A minimum direct gap of 1.6 eV, within 0.1 eV, is to be found among 8 crystals of three elements. Calculations with r2SCAN in GPAW 26.7.0 are carried out for one candidate at a time. All calculations were performed on structures that had been relaxed with rVV10 beforehand.

The candidates are listed below together with their mean atomic mass, which is already known.

```
candidate  structure  mean atomic mass (u)
AlBN2          P-6m2                 16.45
WTeSe         P6_3mc                130.14
GeSnTe2       Pmn2_1                111.63
B6SbN5           R32                 21.39
B6AsN5           R32                 17.48
Mo2Te3Se        P3m1                108.95
B6PN5            R32                 13.82
Mo2TeS3         P3m1                 69.28
```

The choice is guided by a trend seen in earlier results for crystals of three elements: among them, a higher mean atomic mass mostly goes with a smaller minimum direct gap.

1. The search begins with B6SbN5, and its minimum direct gap is found to be 1.3 eV.
2. Since the value falls short of the target, a candidate with a lower mean atomic mass is chosen, namely AlBN2 (16.45 u). The calculation yields 2.9 eV.
3. A crystal with a higher mean atomic mass is needed because the last value is too high. The choice falls on B6AsN5 (mean atomic mass 17.48 u), which gives 2.1 eV.

After three runs, the search was ended without a match. On the basis of the results obtained and the rule that guided the search, the wanted crystal would be expected to have a mean atomic mass between 17.48 u and 21.39 u, but none of the untried candidates falls in that interval. The closest result was obtained for B6SbN5, with 1.3 eV.